Adjusting share of Se replaced by S to reach a chosen lattice parameter b in CdPbTeSe (R3m)

This search varies the share of Se replaced by S for CdPbTeSe (R3m). The target lattice parameter b is 4.275 Å, within 0.004 Å. Each run is a calculation with PBE in VASP 6.6.1. Calculations can be done at 0, 33.3, 66.7 and 100 % and at no other setting.

Run 1 is at 0 %. It gives 4.361 Å. The first run used a setting at one end of the range. Its value was too high. Only settings on one side remain. The next run uses 33.3 %. It gives 4.329 Å. The last two runs define a straight line. It meets the target near 89 %. The closest setting is 100 %, which gives 4.272 Å. The target 4.275 Å is met within the tolerance. The search ends here.